### Finding the biaxial strain in the (0001) plane that gives VPt4Ge (P-6m2) a wanted density

The task: find the biaxial strain in the (0001) plane at which VPt4Ge (P-6m2) has a density of 16.66 g/cm³, to within 0.04 g/cm³. Each run is a PBEsol calculation in VASP 6.6.1. The choice is limited to -2.4, -1.2, 0, +1.2 and +2.4 %, the only settings at which runs can be made.

At 0 %, the first result is 16.90 g/cm³. The value is too high. Since stretching a crystal usually lowers its density, the next setting to try is +1.2 %, which gives 16.68 g/cm³. This meets the target within the tolerance, and the search ends.